The pressure at which the mean nearest-neighbour distance of ZrHfSe2O2 (Pmm2) reaches 2.213 Å, within 0.003 Å, is determined from calculations with PET-MAD-S 1.6+D3(BJ) in UPET. Runs can be carried out at 0, 2.5, 5 and 10 GPa and at no other settings.

The first calculation, at 0 GPa, gives 2.228 Å.

The last value was found to be too high. This points to the side of 5 GPa, because pressure usually brings the atoms closer together, and a value of 2.198 Å was obtained with that setting.

The last two runs define a straight line that meets the target near 2.5 GPa. The closest setting that can be used is 2.5 GPa, which gives 2.212 Å.

Since the deviation from 2.213 Å is within the tolerance, this setting was accepted and the search was terminated after three runs.